At which thickness of a film with (111) faces does the minimum direct gap of Li2Te (antifluorite) come to 3.06 eV, within 0.01 eV? Calculations with LDA, performed in PySCF, are used to answer this. Structural relaxation was carried out in advance with PBEsol, not with the method used for the values reported here. Calculations are available only at the following settings: 3.7, 7.4, 11.2 and 14.9 Å.

An initial run is made at 7.4 Å and gives 3.13 eV. The result lies above the target. To establish the direction, a second run is carried out at 11.2 Å, which yields 3.06 eV. The result is close enough to the target, and the search stops after two runs.